# Searching crystals that contain hafnium for a given volume per atom

Question: which of 12 crystals that contain hafnium has a volume per atom of 18.9 Å³, within 0.3 Å³? We calculate the volume per atom with PET-OMAD-S in UPET, one candidate at a time.

The table lists the known mean atomic mass of each candidate.

\begin{tabular}{lrr}
\hline
candidate & structure & mean atomic mass (u) \\
\hline
HfPtGe & half-Heusler & 148.7 \\
La2Hf2O7 & Fd-3m & 67.9 \\
ZrHfSe4 & I-4m2 & 97.6 \\
SrHf2SnO6 & P4/mmm & 65.9 \\
HfWSi2 & P4/mmm & 104.6 \\
HfNbO4 & P-4m2 & 55.9 \\
HfNb2 & P-3m1 & 121.4 \\
HfTi2TaN4 & P3m1 & 63.9 \\
Sc3HfN4 & Pm-3m & 46.2 \\
SrHfO3 & P4mm & 62.8 \\
HfPbO3 & cubic perovskite & 86.7 \\
Ba2HfO4 & I4/mmm & 73.9 \\
\hline
\end{tabular}

Earlier results for crystals that contain hafnium show that those with a higher mean atomic mass mostly have a larger volume per atom. That guides the choice here.

Starting with HfWSi2, we get a volume per atom of 15.6 Å³. Too low. So next a crystal with a higher mean atomic mass: HfNb2, whose mean atomic mass is 121.4 u. It gives 18.7 Å³. So this is the crystal we were looking for.